# Search over pressure for a target lattice parameter b in FeCoNi6B4 (Amm2)

This record follows a search for the pressure that brings the lattice parameter b of FeCoNi6B4 (Amm2) to 6.9491 Å, within 0.0050 Å. All runs used PET-OMat-S in UPET. Calculations are available only at the following settings: 0, 4, 8 and 12 GPa.

At 0 GPa, the first run gives 7.0482 Å. Given that the value is too high and that pressure usually shortens the lattice parameters, the appropriate next setting is 4 GPa. It yields 7.0141 Å. Drawing a straight line through the last two results, we expect the target at about 11.6 GPa. The run at 12 GPa, the nearest setting we can use, gives 6.9512 Å. At 12 GPa we get 6.9512 Å, which is close enough to 6.9491 Å. The search is finished after three runs.

The runs described so far are summarised below, in the order in which they were made.

```json
[
  {"pressure (GPa)": 0, "b (Å)": 7.0482},
  {"pressure (GPa)": 4, "b (Å)": 7.0141},
  {"pressure (GPa)": 12, "b (Å)": 6.9512}
]
```